We want to find the shear strain between [001] and [110] at which the mean nearest-neighbour distance of ZnS (zinc blende) comes to 2.3094 Å, to within 0.0005 Å, using PBEsol calculations in the unnamed plane-wave code. We can run the calculation at 0, +1.2, +2.4 and +3.6 %, but not at settings between these values.

The first run, at +1.2 %, gives 2.3161 Å.

That is too high, and one run does not tell us which way to go, so we made a second run at 0 %. It gives 2.3194 Å.

The last two runs define a straight line that crosses the target at about +3.6 %. At +3.6 %, the closest setting we can use, the result is 2.3096 Å.

The value is within the tolerance, and we stopped the search at this point, after three runs in total.